**Candidates among crystals of space group Pm for a set mean nearest-neighbour distance**

The target is a mean nearest-neighbour distance of 2.548 Å with a tolerance of 0.030 Å, among 11 crystals of space group Pm. Calculations use MACE-MPA-0 in MACE 0.3.16, one candidate at a time. Known values of mean atomic mass for all candidates:

| candidate | mean atomic mass (u) |
|---|---|
| Fe2CuPtB4 | 52 |
| Al2Ni2Cu3Pt3 | 95 |
| BiSb2As5Te6 | 114 |
| Mg2GaIn2Hg | 91 |
| Si3Ge2PbN8 | 39 |
| NiCu4AgSn2 | 82 |
| Ge2TeSe | 88 |
| CoNiRu2Si4 | 54 |
| Co3Pd3Si2Ge | 69 |
| Hf5GeN8 | 77 |
| Mg5CdTe6 | 83 |

Earlier calculations on crystals of space group Pm show mean atomic masses and mean nearest-neighbour distances rising mostly together: a higher mean atomic mass tends to come with a larger mean nearest-neighbour distance. The search relies on this.

The first calculation, for BiSb2As5Te6, gives a mean nearest-neighbour distance of 2.854 Å. Since the value exceeds the target, we pick Al2Ni2Cu3Pt3, with a lower mean atomic mass of 95 u. Its result is 2.547 Å. This crystal is the one that was looked for, so the search ends after two runs.